Using the unnamed code with r2SCAN, runs at several settings were made to find the pressure at which the lattice parameter c of Ti (P6/mmm) is 2.78 Å, within 0.01 Å. Only the settings 0, 4, 8 and 12 GPa were available for the runs.

The first run, at 0 GPa, gives 2.82 Å. Physics gives a clear hint here: pressure usually shortens the lattice parameters. With the value too high, the next setting to try was 8 GPa, and it produced 2.77 Å. That is within the tolerance, so this run concluded the search.